At which share of Al replaced by Ga does the lattice parameter a of LiAlS2 (P-4m2) reach 5.506 Å, within 0.001 Å? Runs with PBE+D3(BJ) in VASP 6.6.1 answer this. The available settings are 0, 33.3, 66.7 and 100 %. No other setting can be run.

First, 100 %: the run gives 5.504 Å.

Since the first run already used an end setting and fell short, the remaining candidates all lie on one side of it. Of these, 66.7 % was tried next and gave 5.506 Å.

This is within the tolerance. The search is complete after two runs.